### The pressure required for a target lattice parameter b in ZrHfSe2O2 (Pmm2)

We sought the pressure at which the lattice parameter b of ZrHfSe2O2 (Pmm2) reaches 3.93 Å within 0.01 Å, using PET-MAD-S 1.6+D3(BJ) calculations in UPET. Calculations are available only at the following settings: 0, 2.5, 5 and 10 GPa.

We began at 5 GPa, which yields 3.91 Å. It is known that pressure usually shortens the lattice parameters. As the value so far was too low, the search moved to 2.5 GPa, where the result was 3.93 Å. This agrees with the target of 3.93 Å within the tolerance, and the search ends after two runs.